Picking one of the crystals that contain silver by its formation energy

To find which of 12 crystals that contain silver had a formation energy of -0.5737 eV/atom (tolerance 0.0400 eV/atom), I calculated the formation energy candidate by candidate using GPAW 26.7.0 with LDA. For each candidate, the volume per atom from earlier calculations is shown in the table.

```
candidate            volume per atom (Å³)
Na4Ag4TeSe2S (I4mm)                  20.6
AgMo3 (Cu3Au type)                   15.0
Co4CuAg3 (P-6m2)                     12.6
ZnAg (Fd-3m)                         14.8
Cu5AgSn2 (Pm)                        14.1
SrAg2Ge2 (I4/mmm)                    20.1
LaAgPb2 (P4/nmm)                     25.8
YInAg2Au2 (Imm2)                     19.0
Y3AgIr2 (P-3m1)                      19.7
Cu3Ag3Sn2 (Pmm2)                     15.6
Al2CuAg (P-6m2)                      14.3
BaAgTeF (P4/nmm)                     23.0
```

In earlier results for crystals that contain silver, the formation energy was mostly lower when the volume per atom was larger, which I used to pick the next candidate.

First I calculated AgMo3. Its formation energy was 0.3513 eV/atom. That was too high, so I took a crystal with a larger volume per atom next: Na4Ag4TeSe2S, with a volume per atom of 20.6 Å³. It gave -0.5790 eV/atom. That matched the target of -0.5737 eV/atom within the tolerance, which made this crystal the answer.